## Search over strain along [111] under uniaxial stress for a wanted mean nearest-neighbour distance of Mg3ZnO4 (Pm-3m)

It was to be found at which strain along [111] under uniaxial stress the mean nearest-neighbour distance of Mg3ZnO4 (Pm-3m) comes to 2.0868 Å, within 0.0010 Å. For this, calculations were run with LDA+U in Quantum ESPRESSO. No runs can be made at settings other than -1.2, 0, +1.2 and +2.4 %.

The search was started at 0 %, where 2.0898 Å was obtained.

So far the value is too high. The next setting, -1.2 %, was picked on the side indicated by the fact that stretching a crystal usually moves its atoms apart, and it gave 2.0850 Å. The target of 2.0868 Å could not be met within the tolerance. It falls between the results for -1.2 % and 0 %, two neighbouring settings, and of these -1.2 % is closer, with 2.0850 Å. Interpolating linearly between the two results places the target at about -0.7 %.